The aim is to find the biaxial strain in the (10-10) plane at which the mean nearest-neighbour distance of Zn2GeSnO6 (R3) reaches 1.9485 Å, within 0.0007 Å. This is determined by calculations with PBEsol in GPAW. Calculations are available only at -0.75, 0, +0.75 and +1.5 %.

The first setting tested was 0 %, giving 1.9453 Å. As the result is too low and stretching a crystal usually moves its atoms apart, the search was moved accordingly. With +0.75 %, 1.9487 Å was obtained. This lies within the tolerance, and the search was completed. An exact value of 1.9485 Å would be expected at approximately +0.706 %, by interpolation between the runs.